Here we want to know what strain along [111] under uniaxial stress brings the volume per atom of AlAs (zinc blende) to 23.76 Å³, within a tolerance of 0.02 Å³. Each step is a calculation with LAK using VASP 6.6.1. Keep in mind that runs can only be done at the following settings: 0, +0.75, +1.5 and +2.25 %.

Our first try is at 0 %, and it gives 23.54 Å³. So far the value is too low. Since stretching a crystal usually gives it more volume, the next setting should lie on the side this points to, so we try +0.75 %. It gives 23.66 Å³. From the last two runs, a linear estimate puts the target at roughly +1.38 %. We take +1.5 %, the nearest available setting, and obtain 23.77 Å³. Here the result matches the target of 23.76 Å³ within the tolerance, and the search ends.